### Searching crystals that contain lead for a target shear modulus

The question is which of 9 crystals that contain lead has a shear modulus of 41.76 GPa, to within 1.00 GPa. We answer it with PET-OMat-S calculations in UPET, one candidate at a time. The following table gives the mean nearest-neighbour distance of each candidate as obtained in earlier calculations.

| candidate | mean nearest-neighbour distance (Å) |
|---|---|
| GeSnPb3 (Cm) | 2.8034 |
| Au2Pb (cubic Laves) | 3.0326 |
| ZnNi2Pb (Heusler) | 2.6819 |
| Rb2SrPbBr6 (P2_1/c) | 3.1417 |
| GePb5C4 (Imm2) | 2.3755 |
| Si3Pb2C5 (C2) | 1.9742 |
| SiSn4Pb3 (Cm) | 2.8124 |
| FePb2 (rutile) | 2.6072 |
| Pb6TeSe5 (P-6m2) | 3.0456 |

The choice follows a trend from earlier results for crystals that contain lead: those with a larger mean nearest-neighbour distance mostly show a lower shear modulus.

For Au2Pb, the first candidate, we obtain a shear modulus of 7.22 GPa. Being below the target, this points to a crystal with a smaller mean nearest-neighbour distance, and ZnNi2Pb, at 2.6819 Å, yields 16.11 GPa. The value falls short of the target, and we choose GePb5C4, whose mean nearest-neighbour distance is smaller at 2.3755 Å. It gives 41.51 GPa. This crystal therefore matches the target of 41.76 GPa, and the search stops after three runs.